The question is at which biaxial strain in the (010) plane the mean nearest-neighbour distance of CoNiSi4 (C2/m) reaches 2.25 Å, within 0.01 Å. We answer it with LDA calculations in CP2K 2026.2. Keep in mind that the calculations are available at -4.5, -3, -1.5 and 0 % and at no other settings.

Starting at 0 %, we obtain 2.27 Å.

At this point the result is too high. It is known that stretching a crystal usually moves its atoms apart. Following that, the next run uses -3 %, and the value there is 2.23 Å.

From a linear estimate through the last two points, the target should be reached at roughly -1.5 %. Running at the nearest setting, -1.5 %, gives 2.25 Å.

This falls inside the tolerance, so no further runs are needed. In total the search took three runs.